It was to be determined which of 15 crystals of space group P3m1 that contain sulfur has a maximum atomic spin moment of 0.52 μB within 0.04 μB. Candidates were calculated one after the other using GPAW at the LDA level. The calculations were based on structures relaxed in advance with PBE+D3(BJ).

From earlier calculations, the following values of density of states near the Fermi level are available for the candidates.

```
candidate	DOS within 0.2 eV of the Fermi level (states/eV per atom)
VWTe2S2	0.44
ReWSe3S	0.61
VSn2Se3S3	0.27
VReTeS3	0.89
VWSeS3	0.53
V2TeSeS2	0.97
HfNbVS6	0.45
VWTeS3	0.56
VSnSeS3	0.43
VSbS4	0.53
VMoSeS3	0.53
Re2TeS3	0.81
HfVSe3S	0.39
TiReSe3S	0.68
VSnSe2S2	0.41
```

In earlier results for crystals of space group P3m1 that contain sulfur, candidates with a higher density of states near the Fermi level mostly showed a smaller maximum atomic spin moment. The search is directed accordingly.

For TiReSe3S, calculated first, the result was 0.00 μB.

Since the last result was too low, a candidate with a lower density of states near the Fermi level was taken. For VWTe2S2 (0.44 states/eV per atom), 0.50 μB was obtained.

This crystal is therefore the one that was sought, and the search is ended.